Among 11 crystals of three elements, one with a bulk modulus of 23.72 GPa is sought, within 1.00 GPa. The bulk modulus comes from r2SCAN+D3(BJ) runs in the unnamed code, one candidate after the other.

From earlier calculations, the volume per atom is known for every candidate:

```json
[
  {"candidate": "Al4BiSb3 (I4mm)", "volume per atom (Å³)": 28.05},
  {"candidate": "GeSeS (P3m1)", "volume per atom (Å³)": 21.28},
  {"candidate": "Al4Se3S (P3m1)", "volume per atom (Å³)": 24.12},
  {"candidate": "SnTeS (P4_2mc)", "volume per atom (Å³)": 30.97},
  {"candidate": "SbAsTe3 (C2/m)", "volume per atom (Å³)": 30.67},
  {"candidate": "W2TeS3 (Pmn2_1)", "volume per atom (Å³)": 19.88},
  {"candidate": "Hf3Se5S (Cm)", "volume per atom (Å³)": 24.80},
  {"candidate": "CdAsSe3 (R-3)", "volume per atom (Å³)": 25.74},
  {"candidate": "Ga4Te3S (Cm)", "volume per atom (Å³)": 28.24},
  {"candidate": "PtTeSe (P-3m1)", "volume per atom (Å³)": 22.49},
  {"candidate": "Sc4C3N (Pm-3m)", "volume per atom (Å³)": 12.28}
]
```

The choice is guided by earlier results for crystals of three elements: where the volume per atom is larger, the bulk modulus is mostly lower.

Starting with Al4Se3S gives 31.82 GPa. Too high. Next comes Hf3Se5S, with a larger volume per atom of 24.80 Å³. Result: 34.66 GPa. The result for Hf3Se5S moved away from the target, against the rule of thumb. So the volume per atom is not all that counts. The search continues. Since the value is too high, Al4BiSb3 is tried next for its larger volume per atom of 28.05 Å³. It gives 24.12 GPa. This crystal meets the target of 23.72 GPa, and the search ends after three runs.